The aim is to find the strain along [100] under uniaxial stress that brings the uniaxial stress of TiVSi4 (P2/c) to −2.6 GPa, within 0.5 GPa. We answer this with r2SCAN in VASP. The available settings are limited to -2, -1, +1 and +2 %.

At +1 %, the first calculation yields 2.3 GPa.

The current value is too high. Since more stretching needs more tensile stress, the next run uses −1 % and gives −2.5 GPa.

This value is within the tolerance, which ends the search.